We want the pressure at which ZrTa7C8 (P2/m) has a mean nearest-neighbour distance of 2.2234 Å, to within 0.0008 Å. The runs below use r2SCAN in VASP. For this question, the choice is limited to 0, 2.5, 5 and 7.5 GPa, since those are the only settings at which runs are possible.

We start at 0 GPa. This gives 2.2341 Å. The current value is too high, and pressure usually brings the atoms closer together. This points to 5 GPa as the next setting. The run gives 2.2235 Å. That meets the target within the tolerance, which ends the search after two runs.